Choosing the share of Ge replaced by B that gives Ge3Sn (Pmn2_1) a target lattice parameter a

We search for the share of Ge replaced by B that gives Ge3Sn (Pmn2_1) a lattice parameter a of 4.1871 Å within 0.0100 Å. The lattice parameter a is calculated with PET-MAD-S 1.6 in UPET. Only the settings 0, 4.17, 8.33 and 16.67 % are available for calculation.

At 8.33 %, the first run yields 4.0668 Å. The value is too low. The direction is not yet known, so a further run is made at 4.17 %. It yields 4.1256 Å.

The last step went the right way but not far enough. The next run, further on at 0 %, gives 4.1879 Å. The deviation from 4.1871 Å is within the tolerance. In total, the search took three runs. Interpolation between the runs puts exactly 4.1871 Å at about 0.05 %.